**Selection among crystals that contain boron by band gap**

The task is to find, among 10 crystals that contain boron, one with a band gap of 3.7 eV ± 0.1 eV. The candidates are calculated one after another with HSE06@PBE in GPAW. The crystal structures were relaxed beforehand with rev-vdW-DF2. The mean atomic mass of each candidate is already known and listed below.

```
candidate          mean atomic mass (u)
B2SeC (R3m)                        28.2
BAs (zinc blende)                  42.9
InB2N3 (Amm2)                      29.7
AlB7N8 (Amm2)                      13.4
AlBAs2 (Pmm2)                      46.9
B2PN (Pmm2)                        16.7
BN (wurtzite)                      12.4
Al2B3N5 (Fmm2)                     15.6
AlGaBN3 (P3m1)                     24.9
AlGa2B3N6 (R3)                     23.6
```

For crystals that contain boron, earlier results suggest that a higher mean atomic mass usually comes with a smaller band gap, so the choice follows that trend. The first candidate is AlGa2B3N6. Its band gap comes out as 3.5 eV. Since the value falls short of the target, we turn to a crystal with a lower mean atomic mass, B2PN (16.7 u). Its result is 2.0 eV. The result for B2PN does not follow the rule of thumb, since it is further from the target. The mean atomic mass is only part of the picture, and the search goes on. A candidate with a lower mean atomic mass should bring the value up. The next one is AlB7N8, whose mean atomic mass is 13.4 u, and it gives 4.6 eV. Joining the last two results by a straight line gives a mean atomic mass of about 14.5 u for the target. Among those left, Al2B3N5 is closest, at 15.6 u, and it gives 3.7 eV. Since this value is within the tolerance of the target, the crystal is the one sought, found after four runs.